Adjustment of biaxial strain in the (001) plane to meet a volume per atom specification for Na4TeO5 (P-1)

Target: a volume per atom of 13.49 Å³ for Na4TeO5 (P-1), within 0.04 Å³. The setting varied is biaxial strain in the (001) plane, and the volume per atom is calculated with MACE-MPA-0 using MACE. Runs are available only at 0, +1.2, +2.4 and +3.6 %.

The first run, at +1.2 %, gives 13.20 Å³.

The value so far is too low. Since stretching a crystal usually gives it more volume, the next run moves to +2.4 %, which gives 13.46 Å³.

This lies within tolerance of the target of 13.49 Å³, and the search ends after two runs.